# How to find the thickness of a film with (0001) faces that gives TiNiO3 (R-3) a wanted ionisation energy

We want to find the thickness of a film with (0001) faces at which TiNiO3 (R-3) has an ionisation energy of 5.51 eV, allowing 0.30 eV either way. Each run is a calculation with PBEsol+U in SIESTA 5.4.2. The geometry of each crystal comes from an earlier relaxation with PBE, a separate method. Runs are available at 4.6, 9.2, 13.8 and 18.4 Å and at no other settings.

A first calculation at 18.4 Å yields 7.76 eV.

The value from the first run, made at the end of the range, is too high. The remaining settings all lie on one side, so 9.2 Å comes next. It yields 5.63 eV. This is within the tolerance of the target, so the search ends here after two runs.